The aim here is to find the thickness of a film with (001) faces at which NaIO4 (I4_1/a) has a minimum direct gap of 2.047 eV to within 0.020 eV. We address this with PBEsol in Quantum ESPRESSO 7.5. Runs are available at 5.9, 8.8, 11.7 and 14.7 Å and at no other settings.

At 14.7 Å, the starting point, the result is 1.980 eV.

Because the first run was already at a limit of the range and came out too low, the remaining choices all fall on one side. 11.7 Å was next in line and produced 2.039 eV. That result lies within the tolerance, and no further runs were needed. The search took two runs in total.